Finding the pressure at which AlInFe2Cu2 (P-6m2) has the desired mean nearest-neighbour distance

The aim is to find the pressure at which the mean nearest-neighbour distance of AlInFe2Cu2 (P-6m2) comes to 2.41 Å, within 0.01 Å. Calculations with PBE in VASP 6.6.1 are used for this. The available settings are limited to 0, 2.5, 5 and 10 GPa, and no runs can be made at other values.

A first run is made at 0 GPa. It gives 2.45 Å. As pressure usually brings the atoms closer together, and the present result is too high, the setting 2.5 GPa lies on the appropriate side. Its run gives 2.44 Å. A linear estimate through the two latest runs gives about 10.0 GPa. The run at the nearest setting, 10 GPa, yields 2.41 Å. The result lies within the tolerance of the target value, so the search is complete after three runs.